Finding the pressure that gives Ga2InAs3 (Imm2) the mean nearest-neighbour distance we want

We want the pressure at which the mean nearest-neighbour distance of Ga2InAs3 (Imm2) reaches 2.466 Å, within 0.001 Å, and we find it with GFN1-xTB calculations in tblite. The runs are limited to 0, 0.5, 1, 1.5 and 2 GPa, and nothing in between.

The first run, at 0 GPa, gives 2.472 Å. Right now we are too high. Here the physics helps: pressure usually brings the atoms closer together. That points us to 1 GPa, which gives 2.460 Å. A straight line through our last two results says about 0.50 GPa. We pick 0.5 GPa, the setting nearest to it, and get 2.466 Å. That is within the tolerance, so we stop here after three runs.